Question: at which biaxial strain in its plane does the mean nearest-neighbour distance of AgBiPCl (single layer) reach 2.622 Å, within 0.001 Å? I answer it with rSCAN calculations in VASP. My calculations are restricted to -1, 0, +1 and +2 %, so the answer has to come from those runs.

First run at +2 %: 2.637 Å. The last result is too high, and stretching a crystal usually moves its atoms apart. I therefore chose +1 % as the next setting. Result: 2.632 Å. The linear estimate from the last two runs is about -1.0 %. Nearest setting available: -1 %. Result: 2.623 Å. Close enough to 2.622 Å. I stop the search after three runs.